Adjustment of biaxial strain in the (001) plane to reach a target density of states near the Fermi level in AgMo (Cmmm)

The question considered here is the biaxial strain in the (001) plane at which AgMo (Cmmm) attains a density of states near the Fermi level of 0.73 states/eV per atom, with a tolerance of 0.01 states/eV per atom. Calculations with LDA, carried out in VASP, are used to answer it. Calculations are available only at -1.6, -0.8, 0, +0.8 and +1.6 %.

Initially, a run is made at 0 %. It returns 0.67 states/eV per atom.

This is below the target. As a single run does not show which direction to take, a second run is made at +1.6 %. It gives 0.73 states/eV per atom. With this result inside the tolerance, the search is complete after two runs.